To find the pressure that gives TiWC (P3m1) a density of 11.4 g/cm³ (within 0.1 g/cm³), I ran a series of PBEsol calculations in VASP. The set of settings is fixed at 0, 2.5, 5 and 10 GPa, and runs outside that set are not possible.

The first run, at 2.5 GPa, gives 11.1 g/cm³. The value so far is too low. Since pressure raises the density, the next setting to try is 5 GPa, which gives 11.2 g/cm³. Fitting a straight line to the last two runs gives roughly 10.0 GPa. Taking the nearest available setting, 10 GPa, the result is 11.4 g/cm³. This result is close enough to 11.4 g/cm³, and the search ends after three runs.